# Screening crystals of three elements by band gap

Among 9 crystals of three elements, one with a band gap of 2.4 eV within 0.2 eV is the goal. We compute the band gap candidate by candidate with GLLB-SC in GPAW 26.7.0. A prior relaxation with r2SCAN supplies the crystal structures for these calculations.

Each candidate's mean atomic mass is known in advance, as the following table shows.

```
candidate  structure  mean atomic mass (u)
Cu4I3Cl        P-43m                 83.79
Sr2SnO4       I4/mmm                 51.14
Ca2MgTe3       P-3m1                 81.21
BaSi6N8         Imm2                 27.86
ZrSi2N4       P2_1/m                 29.06
SiGe3O8         P2/m                 31.16
Ag4TeSe           Pc                106.34
HfTiO4        P4/nbm                 48.39
MoTeO6        P4/mbm                 39.94
```

Among crystals of three elements, a higher mean atomic mass mostly goes with a smaller band gap, as earlier results show. The search uses this to pick candidates.

First in line is Ca2MgTe3, with a calculated band gap of 3.3 eV.

That is too high, so the next candidate has a higher mean atomic mass: Cu4I3Cl, at 83.79 u. It gives 2.4 eV.

The search therefore ends with this crystal, after two runs.